The target was a band gap of 2.19 eV for TaNbO5 (Pm), within 0.10 eV, reached by varying the pressure. The calculations used WC in GPAW 26.7.0. The geometries came from an earlier relaxation with r2SCAN. Runs were possible only at 0, 2.5, 5 and 10 GPa.

The search started at 0 GPa, which gave 1.73 eV. An initial value below the target, obtained at the limit of the range, left settings on only one side to try. Next was 5 GPa: 1.95 eV. A straight line through the last two runs reached the target at about 10.5 GPa. The nearest available setting, 10 GPa, gave 2.48 eV. The target, 2.19 eV, was bracketed by 5 GPa and 10 GPa but not reached within the tolerance by either. Of the two, 5 GPa was closer and gave 1.95 eV. On a straight line between the results, the target fell at about 7.3 GPa.